## Finding a suitable band gap among crystals that contain sulfur

Which of 11 crystals that contain sulfur has a band gap of 1.20 eV, within 0.20 eV? The band gap was calculated for one candidate at a time with DD-r2SCANH in the unnamed code. All calculations start from structures relaxed with HSE06+D3.

Each candidate is listed below together with its known mean atomic mass.

| candidate | mean atomic mass (u) |
|---|---|
| ZrSeS (P1) | 67.42 |
| Zr3SeS5 (R3) | 56.99 |
| Ga4Se3S (Cm) | 68.48 |
| ZrS2 (CdI2 type) | 51.78 |
| CS2 (P4_2/mnm) | 25.38 |
| H4CSN2 (Pnma) | 9.51 |
| H3C4S (P2_1/c) | 10.39 |
| PtS2 (CdI2 type) | 86.40 |
| Ga4Se3S (Pm) | 68.48 |
| CSO (R3m) | 20.02 |
| H2C4SN (P2_1/c) | 12.02 |

In earlier results for crystals that contain sulfur, crystals with a higher mean atomic mass have mostly shown a smaller band gap. This observation is used to choose among the candidates.

A first calculation on H4CSN2 yields 6.25 eV.

The value lies above the target. Ga4Se3S (Cm), whose mean atomic mass is higher at 68.48 u, is therefore calculated next and gives 2.48 eV.

As the result exceeds the target, the search moves to a higher mean atomic mass. The next candidate, PtS2 (86.40 u), yields 1.18 eV.

This crystal meets the target within the tolerance and is the one sought.